We require the share of Ga replaced by In that brings the band gap of Ga2C3N6 (R-3c) to 3.21 eV (tolerance 0.02 eV). Runs were made with GPAW 26.7.0 at the HSE06@PBE level. Before these calculations, all structures had been relaxed using PBEsol. Only the settings 0, 25, 50, 75 and 100 % are available for calculation.

At 100 % the result is 3.32 eV.
Because the first setting was at the edge of the range and its value was too high, the remaining settings all lie in one direction. 50 % follows and returns 3.18 eV.
With the target bracketed by 50 % and 100 %, the next run was made at 75 %: 3.22 eV.
That lies within tolerance, and no further runs are needed.